**Ag3PO4 (C2/c): the biaxial strain in the (010) plane required for a given strain normal to the plane**

It was to be found at which biaxial strain in the (010) plane the strain normal to the plane of Ag3PO4 (C2/c) comes to -2.6 %, within 0.3 %. For this, calculations were run with PBE in VASP. No runs can be made at settings other than -2, -1, +1 and +2 %.

At -1 %, the first run gave 1.4 %. The run so far gave a value that is too high, and a crystal that is stretched in a plane usually gets thinner across it. This points towards +1 %, which was run next and gave -1.3 %. A linear estimate from the last two runs puts the target at about +2.0 %, so the nearest setting available, +2 %, was used next. It gave -2.6 %. This lies within the tolerance, and the search was stopped after three runs.